Identifying a crystal with a specified electron affinity among films with (001) faces that contain oxygen

The question is which of 12 films with (001) faces that contain oxygen has an electron affinity within 0.2 eV of 2.7 eV. WC calculations in SIESTA 5.4.2 are done for one candidate at a time.

Values of the mean nearest-neighbour distance from earlier calculations are available for the candidates and are summarised below.

```
candidate      crystal structure                     film  mean nearest-neighbour distance (Å)
Ba2SnO4(001)              I4/mmm                    6.7 Å                               2.2939
CrO2(001)               P4_2/mnm                    5.8 Å                               1.7564
CO2(001)                P4_12_12                   12.7 Å                               1.3554
WPbO4(001)                I4_1/a                    8.9 Å                               1.9246
MgO(001)                       –  10 Å, Mg at the surface                               2.1076
BaO(001)               rock salt                    8.2 Å                               2.6695
HfTiSeO3(001)                  –   7 Å, Se at the surface                               2.0375
LaNbO4(001)               I4_1/a                    5.7 Å                               1.9507
HfTiO4(001)                    –    7 Å, O at the surface                               1.9154
La4Y2O9(001)                C2/m                    8.8 Å                               2.2899
GeSnO4(001)                    –    8 Å, O at the surface                               1.9041
LiAlO2(001)             P4_12_12                    6.3 Å                               1.7565
```

The choice was guided by earlier results for films with (001) faces that contain oxygen, in which a larger mean nearest-neighbour distance mostly comes with a smaller electron affinity.

The first candidate is Ba2SnO4(001), with an electron affinity of 0.6 eV.

Too low a value calls for a smaller mean nearest-neighbour distance. The next candidate, LaNbO4(001) with 1.9507 Å, gives 2.6 eV.

The search ends here, as this crystal fits the target. In total, two runs were made.